## A search by minimum optical phonon frequency among crystals with the Heusler structure

The task is to find, among 12 crystals with the Heusler structure, one with a minimum optical phonon frequency of 119.9 cm⁻¹, within 4.0 cm⁻¹. Candidates are calculated one by one with LDA in GPAW. Each candidate has a known volume per atom from earlier work. The values are these:

<table>
<tr><th>candidate</th><th>volume per atom (Å³)</th></tr>
<tr><td>LiAl2Pd</td><td>13.49</td></tr>
<tr><td>Li2AlAg</td><td>14.18</td></tr>
<tr><td>Cd2AgAu</td><td>17.46</td></tr>
<tr><td>TiCu2Pt</td><td>12.89</td></tr>
<tr><td>HfAu2Sn</td><td>18.90</td></tr>
<tr><td>FeOs2Sn</td><td>14.29</td></tr>
<tr><td>TaGaNi2</td><td>12.54</td></tr>
<tr><td>Ta2ZnMo</td><td>15.69</td></tr>
<tr><td>TiCo2Sn</td><td>13.08</td></tr>
<tr><td>AlGaRu2</td><td>13.01</td></tr>
<tr><td>Ni2AgSn</td><td>13.61</td></tr>
<tr><td>AlGaCo2</td><td>11.12</td></tr>
</table>

The choice rests on earlier results for crystals with the Heusler structure. In these, the minimum optical phonon frequency mostly falls as the volume per atom rises.

1. AlGaRu2 is calculated first. It gives 174.9 cm⁻¹.
2. The result is above the target. So the next pick is Ta2ZnMo, with a larger volume per atom of 15.69 Å³. It gives 118.6 cm⁻¹.

The tolerance is met, so this is the crystal we wanted.